## AlNi (CsCl type): solving for the strain along [111] under uniaxial stress at a wanted uniaxial stress

Question: at what strain along [111] under uniaxial stress does the uniaxial stress of AlNi (CsCl type) reach -2.67 GPa, within 0.60 GPa? I answered this with PBE calculations in VASP. The setting can only take the values -2, -1, +1 and +2 %.

First run, at +2 %: 5.33 GPa. Current result: too high. More stretching needs more tensile stress, so the correction points one way, and -1 % is the next run. It gives -3.05 GPa. That is within the tolerance of the target, so the search stops here after two runs. Interpolated between the runs, -2.67 GPa exactly corresponds to about -0.86 %.